### Films with (001) faces: selection by ionisation energy

Among 8 films with (001) faces, a crystal with an ionisation energy of 8.46 eV, to within 0.20 eV, was sought. Candidates were calculated one after another with HSE06, using VASP. The calculations used structures that had previously been relaxed with PBEsol.

For each candidate, the band gap obtained in earlier calculations is listed in the table that follows.

```
candidate      crystal structure                     film  band gap (eV)
Ta2O5(001)                  C2/c                   13.4 Å          4.075
KCl(001)               rock salt                   15.6 Å          6.247
NaAsClF5(001)                  –   8 Å, Cl at the surface          5.443
Si(001)                  diamond          8.2 Å, H-capped          2.183
Ge2SnO6(001)                C2/c                    5.3 Å          2.672
TiGeO4(001)               I4_1/a                   10.2 Å          4.140
Si3Ge2(001)                 C2/m         10.6 Å, H-capped          1.927
Ti3SeO5(001)                   –  14 Å, Se at the surface          2.640
```

For films with (001) faces, previous results indicated that the band gap and the ionisation energy mostly rose together, those with a larger band gap having a higher ionisation energy. This informed the selection.

Starting with Ti3SeO5(001), the calculation gave 7.25 eV. To raise the result, a candidate with a larger band gap was selected, namely TiGeO4(001) (4.140 eV). It gave 8.32 eV. The value agreed with the target of 8.46 eV, so this crystal was taken as the one sought.